WMoSe2S2 (P-6m2): finding the pressure that gives the wanted change in volume per atom

The task: find the pressure at which WMoSe2S2 (P-6m2) has a change in volume per atom of -3.3 %, within 0.3 %. We use PBE+D3(BJ) in GPAW 26.7.0 for each run. The calculations can be done at 2, 4, 6 and 8 GPa. No other settings are available.

We start at 8 GPa. The result is -9.5 %. Since the first setting was at the end of the list and gave a value that is too low, the remaining settings all lie on one side. We take 4 GPa. The result is -5.7 %. Using a straight line through the last two runs, we expect the target near 1.5 GPa. The closest setting is 2 GPa, and it gives -3.3 %. The search ends here, after three runs, since this result meets the target within the tolerance.

All the runs above are gathered in the next table. The order is the order in which they were run.

| pressure (GPa) | change in volume (%) |
|---|---|
| 8 | -9.5 |
| 4 | -5.7 |
| 2 | -3.3 |